The question here concerns V2CdO6 (Fm-3m): what pressure brings its lattice parameter a to 7.27 Å, give or take 0.01 Å? Calculations with PBE, carried out in VASP 6.6.1, provide the answer. The calculations, however, can only be carried out at 0, 5, 10, 15 and 20 GPa, and at no other settings.

Starting at 0 GPa, we obtain 7.48 Å. The result up to this point is too high. It is known that pressure usually shortens the lattice parameters, so the setting has to be shifted accordingly, and with 5 GPa the calculation gives 7.41 Å. If the last two results are joined by a straight line, the target falls at about 15.0 GPa. The closest setting on offer is 15 GPa, which gives 7.31 Å. From the last two points, a straight line hits the target at about 19.0 GPa. Running at 20 GPa, as close as the settings allow, yields 7.27 Å. The result is close enough to the target value of 7.27 Å to fall within the tolerance, and the search is complete after four runs.

For reference, every run discussed so far is collected in the following table, in the order in which it was carried out.

| pressure (GPa) | a (Å) |
|---|---|
| 0 | 7.48 |
| 5 | 7.41 |
| 15 | 7.31 |
| 20 | 7.27 |